Screening crystals of space group C222 for a target mean nearest-neighbour distance

The mean nearest-neighbour distance is to be calculated, candidate by candidate, for 12 crystals of space group C222 until one matches 2.639 Å within 0.040 Å. All runs use PBEsol in the unnamed code.

The following table gives the known mean atomic mass of every candidate.

| candidate | mean atomic mass (u) |
|---|---|
| TiTa2Si6 | 64.3 |
| Ti2NbVGe8 | 68.4 |
| HfTiV2O8 | 38.0 |
| ZrSi2O6 | 27.0 |
| TiNb2RuO8 | 38.6 |
| TaW2Ge6 | 109.4 |
| Si2GeO6 | 25.0 |
| Zr2TiO6 | 36.3 |
| Ga2InP3 | 57.9 |
| Ga2InN3 | 49.4 |
| HfTiTa2O8 | 59.7 |
| Hf2TiO6 | 55.6 |

Among crystals of space group C222, previous calculations indicate that those with a higher mean atomic mass tend to have a larger mean nearest-neighbour distance. The search uses this trend.

We start with Ga2InP3, which gives 2.393 Å. The value is too low. Next comes Ti2NbVGe8, with a higher mean atomic mass of 68.4 u, giving 2.589 Å. This is too low, so a crystal with a higher mean atomic mass follows: TaW2Ge6, with 109.4 u. It gives 2.627 Å. No further candidates need to be examined, since this crystal meets the tolerance.